# On the biaxial strain in the (001) plane required for a given volume per atom of FePS3 (C2/m)

The question is at which biaxial strain in the (001) plane the volume per atom of FePS3 (C2/m) reaches 20.37 Å³, within 0.04 Å³. I approached it with rVV10 calculations in the unnamed code. The available settings are limited to 0, +0.75, +1.5 and +2.25 %, so the answer has to be taken from among these.

At 0 %, the calculation gives 19.64 Å³. Because stretching a crystal usually gives it more volume, and the current value is too low, the appropriate next step is +1.5 %. The run there gives 20.11 Å³. Linearly, the target would be reached at about +2.33 %. The nearest setting available is +2.25 %, and it yields 20.35 Å³. This lies within the tolerance, so the search ends here.